## Searching among crystals of space group C2 for a chosen volume per atom

The aim of this search is to find which of 12 crystals of space group C2 has a volume per atom of 12.835 Å³, within 0.500 Å³. The volume per atom is calculated with PET-OMat-S in UPET for one candidate at a time. Each candidate's mean atomic mass is known from the outset and is listed below.

| candidate | mean atomic mass (u) |
|---|---|
| Cu2B2SeS3 | 40.5 |
| Zr2Si3Ge | 56.6 |
| Ti5NbC2N2 | 38.4 |
| Ge7Sn5 | 91.8 |
| Ta4Nb2CN2 | 105.5 |
| HfTiO4 | 48.4 |
| HfSi2O6 | 36.7 |
| TiVSi3Ge | 42.6 |
| MgGePb2N4 | 70.9 |
| YInSi2O7 | 33.8 |
| Mg2Hg2GePb3As8 | 109.0 |
| ZnCuAgSnSe4 | 83.9 |

Earlier results for crystals of space group C2 indicate that a higher mean atomic mass mostly goes together with a larger volume per atom. The choice of candidates was based on this.

The search begins with MgGePb2N4, for which the calculation gives 15.774 Å³.

As this is above the target, the next candidate is Zr2Si3Ge, whose mean atomic mass of 56.6 u is lower. Its calculation yields 17.157 Å³.

Against the rule of thumb, Zr2Si3Ge lies further from the target than the previous candidate. Evidently the mean atomic mass is not all that counts, and further candidates are considered. With the result too high, HfSi2O6 is chosen next for its lower mean atomic mass of 36.7 u. It gives 16.225 Å³.

This is too high, so a crystal with a lower mean atomic mass is tried next: YInSi2O7, whose mean atomic mass is 33.8 u. It gives 12.836 Å³.

This value meets the target within the tolerance, so this crystal is the one being looked for.